The goal is an ionisation energy of 5.7 eV, within 0.1 eV. The candidates are 9 films that contain magnesium. We calculate them one after the other with LDA, using GPAW 26.7.0. The structures used here come from an earlier relaxation with r2SCAN, which is another method. Here is the band gap for each candidate, taken from earlier calculations.

| candidate | crystal structure | film | band gap (eV) |
|---|---|---|---|
| Mg2Si(111) | antifluorite | 14.6 Å | 0.4 |
| Mg2SeS(100) | Pmmn | 9.4 Å | 0.9 |
| Mg5ZnO6(010) | Cmmm | 19.0 Å | 2.4 |
| MgBeSe2(11-20) | P3m1 | 11.6 Å | 2.8 |
| MgPbS2(010) | Pmmn | 17.1 Å | 1.3 |
| MgZn2CdS4(010) | Cm | 7.8 Å | 2.4 |
| MgHf2O5(001) | Cmcm | 10.4 Å | 3.6 |
| MgZnO2(11-20) | P-6m2 | 3.5 Å | 1.6 |
| MgC2(001) | I4/mmm | 16.9 Å | 1.9 |

This rule holds for films that contain magnesium in earlier results: if the band gap is larger, the ionisation energy is mostly higher too. It guides the search. The first candidate is Mg5ZnO6(010). The calculation gives 4.7 eV. The result is too low, so we go to a larger band gap. The next candidate is MgHf2O5(001) (band gap 3.6 eV). We get 5.7 eV. This value is close enough to 5.7 eV. We have found our crystal.